# The thickness of a film with (100) faces at which SnO2 (rutile) reaches a target electron affinity

We search for the thickness of a film with (100) faces that sets the electron affinity of SnO2 (rutile) to 6.454 eV within 0.020 eV. Each run uses PBEsol in GPAW. Calculations are available only at 4.8, 7.2, 9.5 and 11.9 Å.

At 4.8 Å, the first calculation yields 6.187 eV. The opening run, at an extreme setting, returns too low a value. This leaves settings on one side only. With 7.2 Å, the result is 6.319 eV. The last step approached the target without reaching it. We push on to 9.5 Å and obtain 6.443 eV. The target, 6.454 eV, is thus met within the tolerance. In total the search took three runs.

The following table records each run in the sequence in which it was carried out.

```
thickness (Å)  electron affinity (eV)
4.8                             6.187
7.2                             6.319
9.5                             6.443
```